Among 12 films with (10-10) faces, a crystal with an ionisation energy of 5.08 eV, within 0.08 eV, is sought. Calculations with r2SCAN in VASP 6.6.1 are carried out for one candidate after another. The geometries were taken from an earlier relaxation with PBE. The band gap of each candidate, known from earlier calculations, is listed in the following table.

```
candidate          crystal structure                    film  band gap (eV)
SiC(10-10)                  wurtzite         8.0 Å, H-capped           3.39
InN(10-10)                  wurtzite                  12.4 Å           0.35
HfTa2O6(10-10)                 P-3m1                   6.3 Å           0.19
BP(10-10)                   wurtzite                  11.1 Å           0.76
Sc2InN3(10-10)                 P-3m1                   8.5 Å           0.40
MgTe(10-10)                   P6_3mc                  12.0 Å           2.43
Li3Al2GaO6(10-10)               P31m                   9.3 Å           2.58
SiGe3(10-10)                  P6_3mc         3.5 Å, H-capped           1.91
Sc2AlN3(10-10)                 P-3m1                  10.8 Å           1.16
CdSe(10-10)                 wurtzite                   7.6 Å           1.70
PbS(10-10)                    P6_3mc                   3.6 Å           1.03
Zn4S3O(10-10)                      –  13 Å, O at the surface           2.10
```

In the earlier results for films with (10-10) faces, the ionisation energy was mostly higher for crystals whose band gap is larger. This trend guided the order in which candidates were examined.

The first candidate is PbS(10-10), and its ionisation energy comes out as 4.38 eV.

A crystal with a larger band gap is required, as the last value is too low. SiGe3(10-10), whose band gap is 1.91 eV, yields 5.09 eV.

The target of 5.08 eV is matched within the tolerance by this crystal, and the search was closed after two runs.